For ZnS (zinc blende), which biaxial strain in the (001) plane gives a minimum direct gap of 3.622 eV, within 0.010 eV? We answer this with calculations in GPAW, using GLLB-SC. The geometries were not relaxed with the method used here but beforehand with PBEsol. The choice of settings is limited to -1, 0, +1 and +2 %, and no further values can be calculated.

A first calculation at 0 % yields 3.742 eV. The value is too high. A single run cannot tell us in which direction to move, so we try +1 % next, which gives 3.627 eV. The value lies inside the tolerance, so the search finishes with two runs.